For Cd5Se4S (R3m), the biaxial strain in the (001) plane was sought at which the calculated volume per atom equals 27.089 Å³ within 0.060 Å³. All runs used Stillinger-Weber in LAMMPS 22 Jul 2025. Only the settings 0, +1, +2 and +3 % were accessible in the calculations.

Starting at +1 %, the calculation yields 27.480 Å³.

Because stretching a crystal usually gives it more volume, a result that is too high points to 0 % as the next setting. That run gives 27.094 Å³.

That is close enough to 27.089 Å³, and the search concludes after two runs.